The biaxial strain in the (001) plane that gives TiWSi2 (Pmm2) a chosen Fermi velocity

At which biaxial strain in the (001) plane does the Fermi velocity of TiWSi2 (Pmm2) reach 5.785 ×10⁵ m/s? A deviation of 0.020 ×10⁵ m/s is allowed. The runs use PBEsol in GPAW. The settings at which a calculation may be performed are restricted to -1, 0, +1 and +2 %.

A first calculation at +2 % gives 6.108 ×10⁵ m/s. The first run used a setting at one end of the range. Its result was too high. Only settings on one side remain. The next run uses +1 %. It gives 6.048 ×10⁵ m/s. The direction was right. The step was too short. So 0 % is next, and it gives 5.959 ×10⁵ m/s. The last step went the right way but not far enough. So the next run is further on, at -1 %. It gives 5.787 ×10⁵ m/s. The target is met within the tolerance. That ends the search after four runs.